Tuning the bulk modulus of CoAgSi2 (Pmc2_1) through the share of Si replaced by Ge

This section searches for the share of Si replaced by Ge at which CoAgSi2 (Pmc2_1) has a bulk modulus of 102.7 GPa, within 0.9 GPa. The runs use PET-OMat-S in UPET. No values are stored for settings other than 25, 50, 75 and 100 %.

The search opens with a run at 100 %, which gives 93.0 GPa. Starting from an end of the range produced a value that was too low, so all remaining candidates lie on one side. Next in line is 50 %, with a result of 102.2 GPa. Since this lies within the tolerance of the target, no further runs are needed.